# Finding a wanted maximum zone-centre phonon frequency without LO shift among crystals of space group R-3m

Here we go through 8 crystals of space group R-3m, calculating the maximum zone-centre phonon frequency without LO shift of one at a time with BEEF-vdW in VASP, until one reaches 555 cm⁻¹ within 20 cm⁻¹.

The volume per atom of each candidate is known from previous calculations and is given in the table.

```
candidate  volume per atom (Å³)
MgSn3C4N8                  15.4
ZrPbN2                     15.2
CaZrN2                     13.5
SrZrN2                     14.8
Bi                         38.8
ScAuO2                     14.4
BaZrN2                     16.2
ScAuTe2                    34.0
```

For crystals of space group R-3m, earlier results suggest that as the volume per atom rises, the maximum zone-centre phonon frequency without LO shift tends to fall. That helps in choosing which candidate to try. For MgSn3C4N8, the first candidate, the maximum zone-centre phonon frequency without LO shift is 1943 cm⁻¹. Since the value is too high, we move to Bi, which has a larger volume per atom (38.8 Å³). The result is 106 cm⁻¹. A straight line through the last two results puts the target at a volume per atom of about 33.1 Å³. Of the crystals left, ScAuTe2 comes nearest, at 34.0 Å³, and gives 230 cm⁻¹. This is too low, so we go to a crystal with a smaller volume per atom: BaZrN2, whose volume per atom is 16.2 Å³. It gives 549 cm⁻¹. This crystal is the one we were looking for.